At which biaxial strain in the (001) plane does the band gap of CsLiSnN2 (P-4m2) reach 0.520 eV, within 0.009 eV? We answer this with PBEsol+D3(BJ) calculations in SIESTA. The available runs cover -0.5, 0, +0.5 and +1 % and no other settings.

The search begins at 0 %, which gives 0.581 eV.

This is too high, and one run does not show which way to go. A second run at +1 % gives 0.469 eV.

The straight line through the last two results meets the target at roughly +0.54 %. Running at the nearest setting, +0.5 %, gives 0.525 eV.

With this, the target is met and the search is complete.